### LiCl (rock salt): finding the right biaxial strain in the (110) plane for a target band gap

At which biaxial strain in the (110) plane does the band gap of LiCl (rock salt) come to 5.95 eV, give or take 0.01 eV? We answer this with PBE runs in CP2K. The available settings are limited to 0, +0.8, +1.6 and +2.4 %, and the answer must be sought among these.

At 0 % the first run comes out at 6.25 eV. Since the first run already used an extreme setting and its value was too high, the search can only move one way. +1.6 % is next and gives 6.06 eV. The linear estimate says about +2.53 %. We ran the nearest available setting, +2.4 %, and got 5.95 eV. This falls within the tolerance of the target, and the search ends after three runs.